The search concerned CoWP (Pnma): at which strain along [010] under uniaxial stress would its density be 12.230 g/cm³, within 0.007 g/cm³? It was carried out with PW91 in SIESTA 5.4.2. Only the settings 0, +1, +2 and +3 % were open to calculation.

Starting at 0 %, the calculation gave 12.277 g/cm³. So far the result had been too high. It is known that stretching a crystal usually lowers its density. The search therefore moved to +2 %, and this gave 12.184 g/cm³.

A linear estimate from the last two runs placed the target near +1.0 %. The run was made at the nearest available setting, +1 %, and gave 12.233 g/cm³. Since the value was within the tolerance, the search concluded, having required three runs in all.

The following table gathers all the runs in the order in which they were made.

<table>
<tr><th>strain (%)</th><th>density (g/cm³)</th></tr>
<tr><td>0</td><td>12.277</td></tr>
<tr><td>2</td><td>12.184</td></tr>
<tr><td>1</td><td>12.233</td></tr>
</table>